Goal: find the strain along [001] under uniaxial stress at which the maximum zone-centre phonon frequency without LO shift of BaTiO3 (P4mm) equals 540.26 cm⁻¹ to within 2.00 cm⁻¹. Method: PBE calculations in Quantum ESPRESSO. Only the following settings can be used in a run: -3, -2, -1 and 0 %.

The first run, at 0 %, gives 567.51 cm⁻¹. The result of the first run, made at the edge of the range of settings, was above the target. This leaves settings on one side only. Of these, -1 % is run next, with the result 553.42 cm⁻¹.

The linear estimate from the last two runs is about -1.9 %. At -2 %, the nearest available setting, the result is 539.23 cm⁻¹. This is within the tolerance, so the search ends.